The task is to find which of 11 crystals of space group P4mm that contain oxygen has a band gap of 0.87 eV, give or take 0.09 eV. Each candidate is calculated in turn with PBE, using CP2K. The crystal structures used here had been relaxed beforehand with a different method, LDA.

The mean atomic mass needs no new calculation, since it is known for every candidate. Here it is.

| candidate | mean atomic mass (u) |
|---|---|
| BaSrHfSnO6 | 61.8 |
| YBiCl2O2 | 66.8 |
| ZrTiPb2O6 | 64.9 |
| ZrTiGe2O6 | 38.0 |
| ZrTiSn2O6 | 47.3 |
| MgCdSn2O4 | 54.8 |
| Ba2TiSnO6 | 53.7 |
| MgZn2CdO4 | 41.4 |
| Sr2HfTiO6 | 49.8 |
| Ba2ZrTiO6 | 51.0 |
| MgCdGe2O4 | 43.2 |

The choice of candidates is guided by what earlier results show for crystals of space group P4mm that contain oxygen: a higher mean atomic mass usually comes with a larger band gap. First in line is MgZn2CdO4, with a result of 0.39 eV. Since the value falls short, the search moves to MgCdGe2O4, whose mean atomic mass of 43.2 u is higher. It gives 0.59 eV. Following a straight line through the latest pair of results gives a mean atomic mass of about 45.7 u. At 47.3 u, ZrTiSn2O6 is the closest candidate left, and it gives 0.92 eV. With this, the target of 0.87 eV is met within the tolerance, and the search among the crystals is over.